Calculations with PBEsol in VASP are used to identify the pressure that brings the lattice parameter a of LiCuPbN2 (P-4m2) to 3.705 Å, within 0.005 Å. Results can be obtained at 0, 4, 8 and 12 GPa, and at no other settings.

An initial calculation at 0 GPa yields 3.741 Å.

The result so far is too high. The relation that pressure usually shortens the lattice parameters determines the side on which the search continues, and the calculation at 4 GPa yields 3.705 Å. The value falls within the accepted tolerance, which brings the search to an end after two runs.